I sought the biaxial strain in the (001) plane at which the lattice thermal conductivity at 300 K of Ga3P2N (I-4m2) comes to 27.17 W/(m K) with a tolerance of 0.50 W/(m K), running PBEsol calculations in Quantum ESPRESSO at several settings. Calculations are available only at the following settings: -0.75, 0, +0.75 and +1.5 %.

A first calculation at 0 % yields 31.19 W/(m K). As the value is too high and its dependence on the setting is not yet known, I made a second run at +1.5 %. It gives 25.66 W/(m K). Drawing a straight line through the two most recent points, I expect the target at about +1.09 %. The nearest setting I can use is +0.75 %, giving 28.13 W/(m K). The closest I can get is +0.75 %, which gives 28.13 W/(m K). The target of 27.17 W/(m K) lies between the results for +0.75 % and +1.5 %, neighbouring settings with no other available setting between them, and neither is within the tolerance. Joining the two results by a straight line, I find the target at about +1.04 %.

All of the runs discussed so far appear in the table that follows, in the order in which I performed them.

| strain (%) | lattice thermal conductivity at 300 K (W/(m K)) |
|---|---|
| 0 | 31.19 |
| 1.5 | 25.66 |
| 0.75 | 28.13 |